**Setting the mean nearest-neighbour distance of Ga2SbAs (P3m1) by adjusting the share of Ga replaced by Al**

At which share of Ga replaced by Al does Ga2SbAs (P3m1) attain a mean nearest-neighbour distance of 2.522 Å within 0.001 Å? I address this question with r2SCAN in VASP. Only the settings 0, 12.5, 50, 75 and 100 % could be computed, so the answer has to be chosen from among them.

At 75 %, the first calculation yields 2.518 Å. The value so far falls short of the target. To find the right direction, I make a second run at 50 % and find 2.515 Å. The change moved away from the target. I therefore try 100 %, on the opposite side, and obtain 2.522 Å. The result agrees with 2.522 Å within the tolerance, which concluded the search. In total I made three runs.